## Finding the biaxial strain in the (001) plane at which SiGeO4 (Cmmm) reaches a target maximum zone-centre phonon frequency without LO shift

To locate the biaxial strain in the (001) plane at which SiGeO4 (Cmmm) attains a maximum zone-centre phonon frequency without LO shift of 843.90 cm⁻¹ within 4.00 cm⁻¹, we performed PBEsol calculations in the unnamed plane-wave code at several settings. Only the settings -1.5, 0, +1.5 and +3 % are admissible in the runs, which means that the search proceeds over these values alone.

Starting at 0 %, we obtain 870.86 cm⁻¹. The result lies above the target. One run alone does not reveal the direction in which to move, so we try +3 % next and obtain 819.33 cm⁻¹. A linear estimate based on the two latest runs puts the target near +1.6 %. Running at +1.5 %, the nearest available setting, we obtain 843.29 cm⁻¹. The target of 843.90 cm⁻¹ is thus met within the tolerance, which concludes the search.